This section asks one question. What pressure gives TiS2 (I-42d) a band gap of 1.218 eV, within 0.010 eV? Runs with PBEsol in VASP 6.6.1 settle it. The calculations can be done at 0, 0.5, 1 and 1.5 GPa only.

First, a run at 0 GPa. It gives 1.364 eV.

The search started from an extreme setting. That run gave a value that was too high. All remaining settings therefore lie on one side. The next choice was 0.5 GPa, which gave 1.284 eV.

Drawing a straight line through the last two results gives about 0.91 GPa. The run at 1 GPa, the nearest setting, yields 1.220 eV.

The result lies within the tolerance. No further runs are needed.